# InAg3 (Cu3Au type): setting the volume per atom by biaxial strain in the (110) plane

The task for InAg3 (Cu3Au type) is to find the biaxial strain in the (110) plane that brings its volume per atom to 18.033 Å³, within 0.020 Å³, using PBEsol calculations in VASP. Available settings for the runs: 0, +0.5, +1 and +1.5 %, and no others.

Starting point +0.5 % yields 17.812 Å³.

With the value too low and the fact that stretching a crystal usually gives it more volume, +1 % is the next setting to run. It yields 17.916 Å³.

From the last two runs, a linear estimate gives roughly +1.56 %. The closest setting that can be run is +1.5 %, and it yields 18.023 Å³.

This meets the tolerance. Search finished.